**Finding the strain along [11-20] under uniaxial stress that gives CaMg2Sb2 (P-3m1) a chosen minimum direct gap**

The goal here is to find the strain along [11-20] under uniaxial stress at which CaMg2Sb2 (P-3m1) has a minimum direct gap of 1.91 eV, within 0.01 eV. We answer this with G0W0@LDA, using ABINIT. The structures used here come from an earlier relaxation with PBE, not with the method of the present calculations. Calculations are available at -1, -0.5, 0, +0.5 and +1 % and at no other settings.

The first run, at +1 %, gives 1.87 eV. The first run was made at an extreme setting, and the result was below the target. This leaves settings on one side only. We therefore try +0.5 % next and obtain 1.91 eV. With this result close enough to 1.91 eV, the search ends after two runs.